Searching among crystals that contain lead for a target band gap

The task is to find which of 16 crystals that contain lead has a band gap of 3.153 eV, within 0.100 eV. The band gap is calculated one candidate at a time with PBEsol in VASP 6.6.1.

Here is the formation energy of each candidate, taken from earlier calculations:

```
candidate	structure	formation energy (eV/atom)
CoPb2N2	I4/mmm	0.6132
Cs2SnPbIBr5	Pmmm	-1.3305
Cs2Pb2I2BrCl3	Pmmm	-1.3787
GePb2C3	C2/m	1.0108
PbC3O8	Immm	0.2928
HfGePbO6	P2	-1.8131
CaNb2PbO6	P4/mmm	-2.4882
Pb7Se3S4	R3m	-0.5447
TiFe2PbO6	R3	-1.7656
VPb2BiO6	Pmm2	-1.5856
PbTiO3	R3m	-2.4124
Ge2Pb5C3	R3m	1.0860
Ba2CaTi4PbO12	I4/mmm	-3.0094
CaHf2PbO6	Amm2	-3.0479
PbSeO4	C2/c	-0.9337
RuSnPb2O6	P4/mmm	-1.2139
```

For crystals that contain lead, earlier results suggest a trend: the formation energy and the band gap tend to move in opposite directions, so those with a higher formation energy mostly have a smaller band gap. This guides which one to pick.

For the first run I took HfGePbO6, and the result is 2.077 eV. That is too low, so the next candidate should have a lower formation energy: CaHf2PbO6, with a formation energy of -3.0479 eV/atom. It gives 3.188 eV. This crystal is the answer, since its result is within the tolerance of the target.